Which of 10 crystals that contain zinc has a volume per atom of 34.290 Å³, to within 0.900 Å³? To answer this, the volume per atom is calculated for one candidate at a time, with PET-OMat-S+D3(BJ) in UPET 0.3.1. The mean atomic mass is already known for every candidate and is listed in the table below.

```
candidate      structure  mean atomic mass (u)
MgZn3O4               Cc                    36
Cs2ZnPbBr6          I4/m                   102
ZnCd2Hg3Te3S3         Cm                   114
ZnCd5SeS5             Cm                    72
Mg3ZnO4             R-3m                    25
MgZn2CdS4           P3m1                    49
ZnHg4Te5             R3m                   151
Zn2CdHgTe2Se2       Pmm2                   107
ZnCd2S3           Cmc2_1                    64
ZnPTe3              C2/m                    96
```

Among crystals that contain zinc, a higher mean atomic mass has mostly gone together with a larger volume per atom in earlier results, and this is used to choose among the candidates.

1. The first candidate is ZnCd5SeS5, whose volume per atom comes out as 24.721 Å³.
2. As the result lies below the target, the next choice is Zn2CdHgTe2Se2, with a higher mean atomic mass of 107 u. It gives 28.532 Å³.
3. That is too low, so the next candidate is a crystal with a higher mean atomic mass: ZnHg4Te5, whose mean atomic mass is 151 u. It gives 33.761 Å³.

Since this agrees with 34.290 Å³, the crystal sought has been found, after three runs.